Which biaxial strain in the (100) plane gives the wanted volume per atom for Ni8Si7Ge (Pm)

The volume per atom of Ni8Si7Ge (Pm) should come to 12.27 Å³, within 0.02 Å³. I searched for the biaxial strain in the (100) plane that does this, using SevenNet-0 in SevenNet. We can only run it at -3, -1.5, 0, +1.5 and +3 %.

First I tried +1.5 %. The result was 12.48 Å³.
We are too high at this point. It is known that stretching a crystal usually gives it more volume. That points to -1.5 %, which gives 12.27 Å³.
So -1.5 % does it, with 12.27 Å³. In total I needed two runs.